The share of Ge replaced by Si at which the lattice parameter c of MgGeN2 (Pna2_1) equals 5.038 Å within 0.010 Å is sought. Calculations are carried out with PET-MAD-S 1.6 in UPET 0.3.1. Runs are possible at the following settings only: 0, 25, 50, 75 and 100 %.

A first calculation at 25 % yields 5.134 Å.
Because a single run gives no indication of how the setting should be changed to lower the value, a second run is performed at 50 %. The result is 5.090 Å.
A linear estimate places the target at about 80 %. Since 75 % is the nearest setting available, the next run is made there, with a result of 5.038 Å.
This result is accepted as within the tolerance, and the search is concluded.